### Tuning the density of AlAgTe2 (Amm2) by pressure

The pressure required for AlAgTe2 (Amm2) to have a density of 6.31 g/cm³, within a tolerance of 0.02 g/cm³, is found through a series of LDA calculations in CP2K 2026.2. Calculations are available only at the settings 0, 0.5, 1 and 2 GPa.

At 0 GPa, the initial run gives 6.21 g/cm³. The value obtained so far is too low. Since pressure raises the density, the next run uses 1 GPa, which gives 6.39 g/cm³.

Following a straight line through the two latest results leads to about 0.56 GPa. The nearest setting, 0.5 GPa, produces 6.31 g/cm³. The result therefore matches the target of 6.31 g/cm³ within the tolerance, and no further runs are needed.